### Number of layers needed to reach a target ionisation energy in GaSe (P6_3/mmc)

At which number of layers does the ionisation energy of GaSe (P6_3/mmc) reach 5.224 eV, within 0.030 eV? This is answered here by calculations with PBE+D3(BJ) in Quantum ESPRESSO 7.5. The data set covers the settings 1, 2, 3 and 4 layers and no others.

Run one is made at 1 layer. It gives 5.846 eV. The search began at one boundary of the settings, where the value proved too high. Moving to the only side left, it tries 2 layers and finds 5.482 eV. Going on in the same direction, the next calculation is at 4 layers. It gives 5.227 eV. The value is within the tolerance, which completes the search after three runs.